Goal: find, among 11 crystals of space group I4/mmm, a crystal whose elastic constant C44 is 58.68 GPa within 5.00 GPa. Calculations use PET-OMAD-S in UPET, one candidate at a time.

Previous calculations give these volumes per atom for the candidates.

| candidate | volume per atom (Å³) |
|---|---|
| YSc2AlN4 | 11.4 |
| MgPb2SeS2 | 24.1 |
| SnPb4Te5 | 33.0 |
| Ta2AgRu | 16.0 |
| Hf2Cd | 20.9 |
| YSc2InN4 | 12.4 |
| YSc2BN4 | 11.3 |
| Sc4InN5 | 11.4 |
| SrCu2Si2 | 16.8 |
| Hf3BC2 | 12.7 |
| YSc2GaN4 | 11.7 |

Within crystals of space group I4/mmm, earlier results mostly pair a larger volume per atom with a lower elastic constant C44. The selection follows this.

For Ta2AgRu, the first candidate, the calculated elastic constant C44 is 101.45 GPa.

Above target, so the next pick is Hf2Cd, whose volume per atom, 20.9 Å³, is larger. Result: 59.94 GPa.

This is the crystal we were looking for, so the search stops here.